The density of crystals of the NiAs type: a screening study

We search 13 crystals of the NiAs type for a crystal whose density is 12.04 g/cm³ to within 0.30 g/cm³. Each candidate is calculated separately with revTPSS, using VASP.

The mean atomic mass of each candidate is already known and is listed below.

| candidate | mean atomic mass (u) |
|---|---|
| MoSb | 108.86 |
| CdSe | 95.69 |
| AlAs | 50.95 |
| MgSe | 51.64 |
| AlN | 20.49 |
| CoS | 45.50 |
| AuSn | 157.84 |
| SiC | 20.05 |
| FeS | 43.95 |
| NbN | 53.46 |
| PbTe | 167.40 |
| PtSn | 156.90 |
| WSb | 152.80 |

We can use a trend from earlier results for crystals of the NiAs type: those with a higher mean atomic mass mostly show a higher density.

The search begins with FeS, for which the density is 6.08 g/cm³. Because the last result is too low, the next choice is PtSn, a crystal with a higher mean atomic mass (156.90 u). It gives 13.08 g/cm³. We next take WSb, whose mean atomic mass of 152.80 u is closest to the linear estimate of 140.12 u from the last two results. It gives 12.02 g/cm³. With this result inside the tolerance, the search stops here, after three runs.